The biaxial strain in the (0001) plane at which Co2Ni2RuSi10 (R-3m) reaches the volume per atom I was after

Using PBEsol in VASP, I looked for the biaxial strain in the (0001) plane at which the volume per atom of Co2Ni2RuSi10 (R-3m) equals 13.24 Å³ to within 0.03 Å³. The settings available to me were limited to -2, -1, 0, +1 and +2 %.

My first run, at 0 %, gives 13.09 Å³.

So far the value was too low. It is well established that stretching a crystal usually gives it more volume, so the next setting to try was +2 %, and it gave 13.39 Å³.

By a straight line through the last two points, the target should lie around +1.0 %. At +1 %, the nearest setting, the result is 13.25 Å³.

This is within the tolerance, so the search is over.